Problem: which of the 13 crystals that contain arsenic has a minimum direct gap of 0.32 eV, to within 0.05 eV? The minimum direct gap is calculated with LAK in VASP 6.6.1, one candidate at a time. Before these calculations, the structures were relaxed with PBEsol.

Known values of mean atomic mass for the candidates:

```
candidate          mean atomic mass (u)
In3As2P (P6_3mc)                     88
Ga2In3AsP4 (Imm2)                    68
RbLaMg4As4 (P2/m)                    62
GaIn3As3P (R3m)                      84
K4AgAuSbAs (Cm)                      82
Al2SbAs (C222)                       63
AlCuAs2P2 (C2)                       50
GaAs (R-3m)                          72
YAs3O8 (Cm)                          37
GaInAsP (Pmm2)                       73
Ga4SbAs2P (Amm2)                     73
AlGaInAs3 (P3m1)                     73
In8Sb7As (Fmm2)                     115
```

Earlier results for crystals that contain arsenic show that those with a higher mean atomic mass mostly have a smaller minimum direct gap. This guides the choice.

Starting with In3As2P, the calculated minimum direct gap is 0.89 eV. Too high, so In8Sb7As is tried next, with its higher mean atomic mass of 115 u. Result: 0.35 eV. We have found the crystal matching 0.32 eV, after two runs.